Target: a band gap of 1.358 eV, within 0.070 eV, among 11 crystals that contain yttrium. Each candidate is calculated separately with r2SCAN in VASP. Values of the volume per atom from earlier calculations are given for each candidate in the table below.

```
candidate	structure	volume per atom (Å³)
Y2ScAlO6	P4/mmm	11.39
YAg2	P6/mmm	21.88
Y3InN	Pm-3m	22.25
YPtGe	half-Heusler	22.01
YGaCu2O4	Imm2	13.15
Y4As2Te3	P-43m	38.12
Y4S3O3	P2/m	18.70
LuY2Cd3	P-3m1	25.51
YScAl4	Pmma	19.09
YScAlInN4	Cm	12.09
YTi2AuO6	Pmn2_1	11.93
```

For crystals that contain yttrium, earlier results indicate that the band gap is mostly smaller when the volume per atom is larger. This is used to select candidates.

1. The search begins with LuY2Cd3, for which the calculated band gap is 0.000 eV.
2. Since the result falls short of the target, the search turns to YGaCu2O4, whose volume per atom is smaller, at 13.15 Å³. Its result is 1.514 eV.
3. This is too high, so a crystal with a larger volume per atom is next: Y4S3O3, with a volume per atom of 18.70 Å³. It gives 1.177 eV.

The closest result was that of YGaCu2O4, 1.514 eV. By the computed values and the search rule, the wanted volume per atom lies between 13.15 Å³ and 18.70 Å³. The list of untried candidates contains none in this range, and the search ends here without a match.